**A search of crystals that contain fluorine for a target band gap**

In this example we ask which of 13 crystals that contain fluorine has a band gap of 6.76 eV, within 0.20 eV. The band gap is calculated for one candidate at a time, using PBE0@PBE in GPAW 26.7.0. All structures had been relaxed beforehand, using PBE+D3(BJ).

The table below gives the mean atomic mass of each candidate, which is known in advance.

| candidate | structure | mean atomic mass (u) |
|---|---|---|
| LiBiNF | R3m | 62 |
| NaLuH2F2 | R3m | 40 |
| TaPF8 | Cmmm | 36 |
| AsF5 | I4/m | 28 |
| LiAsNF | R3m | 29 |
| GeSnF8 | C2/m | 34 |
| AlOF | Pmmn | 21 |
| LiSbNF | R3m | 40 |
| NbSbF8 | Cmmm | 37 |
| TaSbF8 | P2/m | 45 |
| AsPF10 | P-1 | 25 |
| K4SrSe2F2 | P4/mmm | 49 |
| TaBiF8 | Cmmm | 54 |

Within crystals that contain fluorine, earlier results show that the band gap is mostly smaller when the mean atomic mass is higher. This observation guides the choice that follows.

A first calculation is made for LiBiNF. The result is 2.94 eV. The result falls short of the target. Following the rule of thumb, we move to a lower mean atomic mass and calculate NbSbF8, whose mean atomic mass is 37 u. The result is 4.43 eV. This is too low, so we next choose a crystal with a lower mean atomic mass: AlOF, whose mean atomic mass is 21 u. It gives 8.12 eV. The last two results define a straight line, which reaches the target at a mean atomic mass of approximately 27 u. The remaining candidate nearest to this is AsF5, with 28 u, and it gives 6.86 eV. Since the value lies within the tolerance, this is the crystal we set out to find. In total the search required four runs.